Search among 16 crystals that contain tin for one with a mean nearest-neighbour distance of 2.04 Å, with a tolerance of 0.04 Å. The mean nearest-neighbour distance of each candidate is calculated in turn, with WC in GPAW. Already available for every candidate is the mean atomic mass, listed here.

| candidate | mean atomic mass (u) |
|---|---|
| SiSn (rock salt) | 73.4 |
| MgSnN2 (P3m1) | 42.8 |
| Sn2C (antifluorite) | 83.1 |
| GeSn (P3m1) | 95.7 |
| KSnSb (P6_3mc) | 93.2 |
| CoSn (CsCl type) | 88.8 |
| BaSnTe2 (R-3m) | 127.8 |
| Si5Sn (P-3m1) | 43.2 |
| Al3Sn (Pm-3n) | 49.9 |
| Ba2ZrSnO6 (P4/mmm) | 58.1 |
| InAgSn2 (P-6m2) | 115.0 |
| Si2GeSn (Pmm2) | 61.9 |
| HfSnO4 (P-4m2) | 60.2 |
| MgAuSn (half-Heusler) | 113.3 |
| Sr6SnPbO2 (Fm-3m) | 88.4 |
| SiSn6O8 (F-43m) | 57.9 |

Guiding the choice: in earlier results for crystals that contain tin, those with a higher mean atomic mass mostly had a larger mean nearest-neighbour distance.

1. Starting with SiSn, the result is 2.79 Å.
2. Above target, so the next pick is MgSnN2, whose mean atomic mass, 42.8 u, is lower. Result: 2.04 Å.

Found it. This crystal meets the tolerance after two runs.